### Tuning the transverse strain of Mn6AlGaC2 (Fm-3m) by strain along [111] under uniaxial stress

At which strain along [111] under uniaxial stress does the transverse strain of Mn6AlGaC2 (Fm-3m) reach -0.450 %, within 0.050 %? I answer this question with calculations using PBE in GPAW. Calculations are available only at the following settings: -1.6, -0.8, +0.8 and +1.6 %.

I started the search at -0.8 %, where the value comes out as 0.239 %. The value so far is too high. Since a crystal that is stretched in one direction usually shrinks across it, I move to +0.8 %, which gives -0.230 %. A linear estimate from the last two results places the target near +1.55 %. I therefore ran at +1.6 %, the closest setting available, which gives -0.449 %. With this result inside the tolerance, no further runs are needed. The search took three runs.